What we set out to find was the biaxial strain in the (001) plane that brought the mean nearest-neighbour distance of HfO2 (rutile) to 2.101 Å within 0.001 Å, using PBE calculations in VASP. Only the settings -3, -1.5, 0, +1.5 and +3 % are admissible for the calculations.

We started at 0 % and got 2.095 Å. Since stretching a crystal usually moves its atoms apart, and our value was too low, we went to +3 % next. It came out at 2.101 Å. So we had hit the target within the tolerance and stopped.